Calculations with LAK in VASP, one candidate at a time, are used to find which of 10 crystals that contain zinc has a band gap of 4.315 eV, within 0.100 eV. The structures were not relaxed with the same method: that step was done earlier with r2SCAN.

We already know the mean atomic mass of all candidates:

```
candidate   structure  mean atomic mass (u)
ZnCd5Te6         P31m                   116
LuYZn17           R3m                    72
Zn2Cd3HgS6         Cm                    72
MgZnSe2            Cm                    62
ZnCd7Se8         P3m1                    93
ZnHgS2            R3m                    83
ScZnAlO4         Imma                    29
MgZn3S4            Pm                    44
Zn4SiGeO8         I-4                    35
ZnSn2Pb3S6       P4mm                    93
```

We can be guided by a trend seen before in crystals that contain zinc: those with a higher mean atomic mass mostly have a smaller band gap.

The first candidate is Zn2Cd3HgS6, and its band gap comes out as 1.687 eV. The result is below the target. The next candidate should have a lower mean atomic mass, so we take ScZnAlO4 (29 u) and obtain 4.249 eV. We have found the crystal we were looking for, which ends the search.